Tuning the density of GaAg2 (P-62m) by pressure

Target: density of GaAg2 (P-62m) at 9.98 g/cm³ ± 0.02 g/cm³. Variable: pressure. Method PBEsol, program VASP. Runs are available only at 0, 1.5, 3 and 6 GPa.

Initial setting 0 GPa, result 9.72 g/cm³. The result is too low, and pressure raises the density. That points to 3 GPa, which was run next and gives 9.98 g/cm³. The result is close enough to 9.98 g/cm³. Search ends.